Electron affinity of CrBrO (single layer) as a function of biaxial strain in its plane

At which biaxial strain in its plane does the electron affinity of CrBrO (single layer) reach 4.993 eV, within 0.020 eV? PBE+U calculations in SIESTA are used to find out. Runs are restricted to -3, -1.5, 0, +1.5 and +3 %, with no intermediate settings possible.

A first calculation at 0 % returns 5.106 eV. This is too high, and one run does not show which way to go. A second run at +3 % gives 5.346 eV. By a linear estimate, the target lies at about -1.4 %. The next run uses -1.5 %, the nearest available, and gives 4.988 eV. This is within the tolerance, so the search ends after three runs.